The aim is to find the strain along [111] under uniaxial stress for which KTaO3 (cubic perovskite) has a mean nearest-neighbour distance of 2.1371 Å, with a tolerance of 0.0010 Å. Each run is a calculation with r2SCAN in the unnamed plane-wave code. Results can be looked up for the settings -4.5, -3, -1.5 and 0 %, but not for any intermediate setting.

The first run, at -3 %, gives 2.1443 Å. At this point the result is too high. It is known that stretching a crystal usually moves its atoms apart. The search therefore continues with -4.5 %, and the value becomes 2.1368 Å. This meets the target within the tolerance. In total the search took two runs. For an exact value of 2.1371 Å, interpolation between the runs gives about -4.44 %.